### Adjustment of biaxial strain in the (010) plane for a prescribed strain normal to the plane of Sr2SnS4 (Ama2)

At which biaxial strain in the (010) plane does the strain normal to the plane of Sr2SnS4 (Ama2) reach 0.975 %, within 0.200 %? This is determined by calculations with PBEsol in SIESTA 5.4.2. No settings other than -2.4, -1.2, +1.2 and +2.4 % were considered in the calculations.

First, a run at -2.4 % is performed, giving 2.158 %. The next run used +1.2 %, which gave -0.973 %. This setting was chosen on the side indicated by physics, since a crystal that is stretched in a plane usually gets thinner across it and the preceding value was too high. The last two runs, joined by a straight line, place the target at about -1.0 %. At -1.2 %, the nearest setting available, 1.035 % is obtained. This value lies within the tolerance, so the search was concluded after three runs.